# Matching a required band gap across crystals that contain hafnium

We sought to identify which of 10 crystals that contain hafnium has a band gap of 3.592 eV, to within 0.100 eV, by calculating the band gap of one candidate at a time with optB88-vdW in VASP 6.6.1. Prior to these calculations, all structures were relaxed with PBE+D3(BJ).

Below, the candidates are listed together with their previously known mean atomic mass.

| candidate | mean atomic mass (u) |
|---|---|
| ZrHfBr8 (P2) | 90.9 |
| Hf2TeSe3 (Cm) | 120.2 |
| Hf5Se4S6 (P-3m1) | 93.4 |
| ZrHfCl8 (P2) | 55.3 |
| HfTe5 (Cmcm) | 136.1 |
| HfPtSe2S2 (C2/m) | 99.3 |
| ZrHfF8 (P2) | 42.2 |
| Zr2Hf2Te3Se5 (Pm) | 109.8 |
| ZrHfI8 (P2) | 128.5 |
| HfW2MoS8 (P3m1) | 74.9 |

The selection relied on a trend seen in earlier results for crystals that contain hafnium, in which a higher mean atomic mass usually accompanies a smaller band gap.

1. The first candidate, HfTe5, gave a band gap of 0.000 eV.
2. With the result below the target, the search moved to HfW2MoS8, whose mean atomic mass is lower at 74.9 u, and obtained 0.000 eV.
3. To raise the value, a candidate with a lower mean atomic mass was selected. ZrHfF8, with 42.2 u, gave 5.812 eV.
4. Joining the last two results by a straight line gives a mean atomic mass of approximately 54.7 u for the target. The candidate nearest to this, ZrHfCl8 (55.3 u), returned 3.563 eV.

This crystal thus satisfies the target of 3.592 eV and concludes the search.